At what pressure does BaGe3SnO9 (P-6c2) get a volume per atom of 14.314 Å³, within 0.090 Å³? Calculations with PET-MAD-S 1.6 in UPET answer that. Settings other than 0, 4, 8 and 16 GPa could not be run, so only those values are covered.

At 0 GPa, the first calculation comes out at 15.284 Å³.
Here the physics helps: pressure lowers the volume per atom. With the current value too high, the search moves to 8 GPa, giving 14.282 Å³.
That is within tolerance of the target, so the search stops here.
To hit 14.314 Å³ exactly, interpolation between runs suggests about 7.74 GPa.